This search targets a band gap of 0.323 eV (within 0.070 eV) among 11 crystals of space group Cm. I calculate candidates one by one with rSCAN in VASP. Before these calculations, I relaxed the crystal structures with a different method, PBE.

The mean atomic mass is already known for every candidate and is listed below.

```
candidate     mean atomic mass (u)
GaIn4As4P                     86.0
Al2In3BP6                     49.6
GePb3C6                       76.6
Ge2Sb2Te5                    114.1
Mg2In2CdSiO8                  39.1
SiGe                          50.4
MgZn5S6                       45.3
Si3Ge5Pb2                     86.2
Al2In3BN6                     41.1
NaLiVO2                       22.6
Al2In3BAs6                    71.6
```

I guide the selection by a trend seen in earlier results for crystals of space group Cm: a higher mean atomic mass mostly comes with a smaller band gap.

I begin with Si3Ge5Pb2 and find a band gap of 0.000 eV. Too low. A crystal with a lower mean atomic mass comes next, namely GePb3C6 at 76.6 u, which gives 0.000 eV. With the result below the target, I move to Al2In3BAs6, whose mean atomic mass of 71.6 u is lower. The calculation gives 0.233 eV. The value lies below the target, so I select Al2In3BP6, with a lower mean atomic mass of 49.6 u. I find 0.759 eV. The value lies above the target, so I select SiGe, with a higher mean atomic mass of 50.4 u. I find 0.753 eV. I conclude the search after five runs without finding the wanted crystal. The search rule, together with the computed values, places the required mean atomic mass between 50.4 u and 71.6 u, and none of the candidates not yet tried lies there. Of all results, the value for Al2In3BAs6, 0.233 eV, came closest.